At which strain along [001] under uniaxial stress does the minimum direct gap of ScNbO4 (P2/c) come to 3.630 eV? We accept results within 0.008 eV. The calculations use PBEsol in the unnamed code. Only the following settings are possible for the runs: -2, -1, 0, +1 and +2 %.

We begin with a run at 0 %. It gives 3.588 eV. The value is too low. With only one run, we do not know which direction helps. We try +2 % next and get 3.498 eV. From the last two runs, a straight line puts the target near −0.9 %. We use −1 %, which is nearest. This gives 3.630 eV. This result is within the tolerance. The search took three runs in total.